For Cu2ZnSnSe4 (I-4), the biaxial strain in the (110) plane giving a mean nearest-neighbour distance of 2.4342 Å within 0.0010 Å is located by calculations with PET-OMat-S+D3(BJ) in UPET 0.3.1. Calculations are available only at the following settings: 0, +0.75, +1.5 and +2.25 %.

The search starts at 0 %, with a result of 2.4279 Å.

It is known that stretching a crystal usually moves its atoms apart. As the value was too low, the search moved to +0.75 %, and the result was 2.4340 Å.

This meets the target within the tolerance. In total, two runs were needed.